Which of the 16 crystals that contain antimony reaches a bulk modulus of 40 GPa, within 4 GPa? To answer this, PBEsol calculations in the unnamed plane-wave code are run for one candidate at a time.

The table below lists the volume per atom for each candidate, taken from earlier calculations.

```
candidate          structure  volume per atom (Å³)
Al5SbAsP3                R3m                22.505
Ni2SbAs                P-6m2                15.390
GaIn3Sb4               P-43m                33.051
GaAuPdSb                P3m1                19.457
GaCdSbSe                 R3m                28.320
MnCoSb4                 P2/m                20.198
CrSbO3                   R3c                11.742
AgSbS                   Pnma                26.086
FeNiSb          half-Heusler                15.946
Al2In4Sb3P3               Cm                27.832
Bi3Sb                     Pm                33.508
Ga4In4Bi3SbAs4           R3m                29.491
InAgAuSb                P3m1                22.451
PtSb               NiAs type                20.610
Zn2SiGeSb4               I-4                27.550
Al6SbAs5                P3m1                23.833
```

Earlier results for crystals that contain antimony show that those with a larger volume per atom mostly have a lower bulk modulus, and this guides the choice. The first candidate is Al6SbAs5, with a bulk modulus of 68 GPa. With the result too high, GaCdSbSe is chosen for its larger volume per atom of 28.320 Å³. It yields 51 GPa. Linear estimation from the last two results suggests a volume per atom of about 31.223 Å³. With 29.491 Å³, Ga4In4Bi3SbAs4 is the nearest candidate left. It yields 49 GPa. Too high. Next comes GaIn3Sb4, whose volume per atom is larger, at 33.051 Å³, and its result is 45 GPa. The value lies above the target, so the search turns to a larger volume per atom and takes Bi3Sb, at 33.508 Å³. This gives 40 GPa. Its value matches the target of 40 GPa within the tolerance, so the search ends here.